For MoSi2C3 (Imm2), I searched for the strain along [100] under uniaxial stress that gives a mean nearest-neighbour distance of 1.911 Å within 0.001 Å, using MACE-MPA-0 in MACE 0.3.16. The setting can only take the values -2.25, -1.5, -0.75 and 0 %.

Starting at 0 % gives 1.920 Å. The value so far is too high. Since stretching a crystal usually moves its atoms apart, the next setting to try is -0.75 %, which gives 1.916 Å. A straight-line estimate through the last two runs gives about -1.69 %. Running the nearest setting, -1.5 %, yields 1.911 Å. This meets the target within the tolerance. Total: three runs.

All runs described above, in the order they were made:

<table>
<tr><th>strain (%)</th><th>mean nearest-neighbour distance (Å)</th></tr>
<tr><td>0</td><td>1.920</td></tr>
<tr><td>-0.75</td><td>1.916</td></tr>
<tr><td>-1.5</td><td>1.911</td></tr>
</table>